Target: a longitudinal speed of sound of 4.77 km/s for SiS2 (I-42d), to within 0.08 km/s, by varying the share of S replaced by Se. Calculations were done with PBE in GPAW. We can carry out calculations at 0, 25, 50, 75 and 100 %, and at no other settings.

At 25 % the result is 4.20 km/s. The value lies below the target, so a second point at 50 % was calculated to fix the direction. It gives 3.80 km/s.

This went in the wrong direction. Turning to the other side, the run at 0 % gives 4.75 km/s. Close enough to 4.77 km/s, so the search is complete.

The table below summarises each run in turn, in the order carried out.

| share replaced (%) | longitudinal speed of sound (km/s) |
|---|---|
| 25 | 4.20 |
| 50 | 3.80 |
| 0 | 4.75 |